At what pressure is the volume per atom of TaPtS4 (P2/m) 19.503 Å³, to within 0.040 Å³? We find out with optB88-vdW calculations in CP2K. Runs are possible only at 0, 0.5, 1 and 1.5 GPa.

Starting at 1 GPa, the calculation returns 19.744 Å³.

Because pressure lowers the volume per atom, a value that is too high calls for a step toward 1.5 GPa. That run yields 19.529 Å³.

The result is close enough to the target of 19.503 Å³. The search stops here.